Calculations with PBEsol in GPAW are used to find a suitable share of Si replaced by Ge for Si3Sn (P3m1). The target is a lattice parameter c of 6.808 Å. The tolerance is 0.010 Å. Calculations are restricted to the settings 0, 33.3, 66.7 and 100 %.

The starting setting is 100 %. The calculated value there is 6.875 Å. With 66.7 %, the second run gives 6.803 Å. It is chosen because the first run, made at the end of the range, gave a value that is too high. Only one side of the range was left to search. This value lies within the tolerance. The search is complete after two runs.